For YN (rock salt), the question is which isotropic strain brings the volume per atom to 14.18 Å³, within 0.04 Å³. Runs with PBEsol in the unnamed plane-wave code settle it. Only a discrete set of settings can be examined here, namely -3, -2.5, -2, -1.5, -1, -0.5, 0, +0.5, +1, +1.5, +2, +2.5 and +3 %.

At +0.5 %, the starting point, the result is 14.53 Å³. The value so far is too high. Since a stretched lattice has more volume per atom, the next setting lies on the side that corrects this, and it is -2 %. It gives 13.47 Å³. A linear estimate from the last two runs places the target near -0.33 %. We take the nearest available setting, -0.5 %, and obtain 14.10 Å³. With the target between the values at -0.5 % and +0.5 %, the next step is 0 %, lying between these two. It yields 14.31 Å³. Here the search finds no suitable setting. The target of 14.18 Å³ falls between the results for -0.5 % and 0 %, yet both miss it by more than the tolerance. The best available choice is -0.5 %, with 14.10 Å³. Linear interpolation between the two results suggests the target would be met at about -0.31 %.

It is useful to see the whole sequence at once, and the table below gives each run in the order in which it was made.

\begin{tabular}{lr}
\hline
strain (\%) & volume per atom (Å³) \\
\hline
0.5 & 14.53 \\
-2 & 13.47 \\
-0.5 & 14.10 \\
0 & 14.31 \\
\hline
\end{tabular}